# Ta4Fe2IrOs (R-3m): density as a function of strain along [0001] under uniaxial stress

For Ta4Fe2IrOs (R-3m), the strain along [0001] under uniaxial stress was sought at which the density equalled 16.800 g/cm³ to within 0.009 g/cm³. The density was calculated with PBEsol using VASP 6.6.1. Runs were possible only at the following settings: -3.6, -2.4, -1.2 and 0 %.

At 0 %, the initial calculation yielded 16.748 g/cm³.

The current value was too low, and because stretching a crystal usually lowers its density, the search turned to the side this implied. At -1.2 % the result was 16.804 g/cm³. As this was within the tolerance, the search stopped at that point.